The task is to find, among 13 crystals of space group P3m1, one with a Fermi velocity of 7.5 ×10⁵ m/s ± 0.2 ×10⁵ m/s. Candidates are calculated one after another with PBE in FLEUR MaX-R8.1. Lattice and atomic positions were taken from an earlier relaxation carried out with PBEsol. As a guide, the mean atomic mass of each candidate, already known, is listed in the following table.

```
candidate  mean atomic mass (u)
AlCuRh                     64.5
NiCuIr                    104.8
CuHgO2                     74.0
TiNbGe                     71.1
HfMoSi                    100.8
TiSnS                      66.2
Hg2AsI                    150.8
PdPtPbSb                  157.6
TaWN                      126.3
TaMoAsC                    91.0
CrWCN                      65.5
TaWMo                     153.6
AuPdSnSb                  136.0
```

For crystals of space group P3m1, earlier results suggest that the mean atomic mass and the Fermi velocity mostly rise together. Candidates with a higher mean atomic mass are therefore expected to have a higher Fermi velocity.

Starting with TaMoAsC, the calculated Fermi velocity is 3.1 ×10⁵ m/s. The value is too low. We move to a higher mean atomic mass and take PdPtPbSb (157.6 u), which gives 7.6 ×10⁵ m/s. With this the search is complete. This crystal meets the target of 7.5 ×10⁵ m/s within the tolerance.